**Matching a target formation energy among crystals that contain niobium**

We search 10 crystals that contain niobium for one with a formation energy of -2.31 eV/atom within 0.08 eV/atom, calculating the formation energy with PBE in VASP for one candidate at a time.

We collect the mean nearest-neighbour distance of the candidates, taken from earlier calculations, in the following table.

```json
[
  {"candidate": "NbAu3Se3S (R3m)", "mean nearest-neighbour distance (Å)": 2.4733},
  {"candidate": "Nb3Mo3CN5 (P3m1)", "mean nearest-neighbour distance (Å)": 2.1382},
  {"candidate": "Na2TaNbN4 (C2/m)", "mean nearest-neighbour distance (Å)": 2.2160},
  {"candidate": "NbW2Si6 (C2/m)", "mean nearest-neighbour distance (Å)": 2.6429},
  {"candidate": "NbCo2Cu (P4/mmm)", "mean nearest-neighbour distance (Å)": 2.5493},
  {"candidate": "NbVMoO6 (Cm)", "mean nearest-neighbour distance (Å)": 1.9616},
  {"candidate": "HfNbPb2O6 (Pmm2)", "mean nearest-neighbour distance (Å)": 2.1454},
  {"candidate": "Zr2NbN3 (Immm)", "mean nearest-neighbour distance (Å)": 2.2559},
  {"candidate": "TaNbVC2 (R3m)", "mean nearest-neighbour distance (Å)": 2.1466},
  {"candidate": "Nb12AlAgPt2 (P2/m)", "mean nearest-neighbour distance (Å)": 2.6585}
]
```

We rely on earlier results for crystals that contain niobium, in which a larger mean nearest-neighbour distance mostly accompanies a higher formation energy, to select among the candidates.

The first candidate, Na2TaNbN4, gives -0.86 eV/atom. Since the result is too high, the next candidate has a smaller mean nearest-neighbour distance. For NbVMoO6 (1.9616 Å), we obtain -2.23 eV/atom. This crystal therefore matches the target of -2.31 eV/atom, and the search stops after two runs.